### Identification of a crystal with a given longitudinal speed of sound from among crystals of space group P4/mmm that contain nitrogen

Among 10 crystals of space group P4/mmm that contain nitrogen, one is sought whose longitudinal speed of sound equals 9.0 km/s within 0.1 km/s. The candidates are calculated one after the other with PBEsol in VASP. For each candidate, the volume per atom has already been calculated. The values are as follows.

```
candidate	volume per atom (Å³)
YSc2AlN4	11.511
TiVCN	9.101
HfTiN2	10.446
Ti2CN	9.582
YAlN2	11.924
TiInN2	11.111
TiAlN2	8.925
Al5InN6	9.169
TiGaN2	9.577
ZrTiCN	11.123
```

The choice is guided by earlier results for crystals of space group P4/mmm that contain nitrogen: where the volume per atom is larger, the longitudinal speed of sound mostly takes a smaller value.

The first candidate is YAlN2, whose longitudinal speed of sound comes out as 8.6 km/s.

The value is too low. Taking YSc2AlN4 next, whose volume per atom is 11.511 Å³ and thus smaller, gives 9.0 km/s.

This crystal therefore satisfies the condition, and the search ends after two runs.